**Which pressure gives ZnH6C2 (P2_1/c) the band gap we want**

Goal: find the pressure at which the band gap of ZnH6C2 (P2_1/c) is 4.63 eV, give or take 0.02 eV. The calculations are done with rMGGAC in VASP. These calculations start from structures that had already been relaxed with HSE06+D3. The available settings are 0, 1, 2, 3 and 4 GPa, and no others can be run.

Our first run is at 0 GPa, with a result of 5.01 eV. The first run already used the setting at one end of the range, and the result came out too high. That leaves only the settings on one side, so the next run uses 1 GPa, which gives 4.85 eV. The last two runs, joined by a straight line, point to about 2.4 GPa. So we take 2 GPa, the closest available setting, which gives 4.72 eV. A linear estimate based on the last two runs lands at about 2.7 GPa. The run at the nearest setting, 3 GPa, gives 4.63 eV. That meets the target: at 3 GPa we get 4.63 eV, close enough to 4.63 eV. It took four runs in total.